We search for the biaxial strain in the (10-10) plane that brings the volume per atom of ZnHgSeS (P3m1) to 24.093 Å³ within 0.050 Å³, using rVV10+U in VASP. The setup permits calculations at -4.5, -3, -1.5 and 0 % and at no other settings.

We start at 0 % and obtain 25.146 Å³. The current result is too high, and stretching a crystal usually gives it more volume. The search therefore tries -3 % next and obtains 24.443 Å³.

A linear estimate from the last two results points to roughly -4.5 %, so the next run goes to -4.5 %, the closest available setting, and returns 24.095 Å³. This is close enough to 24.093 Å³ to meet the tolerance, so no further runs follow.

The following table collects all runs from this study in the order they were carried out.

| strain (%) | volume per atom (Å³) |
|---|---|
| 0 | 25.146 |
| -3 | 24.443 |
| -4.5 | 24.095 |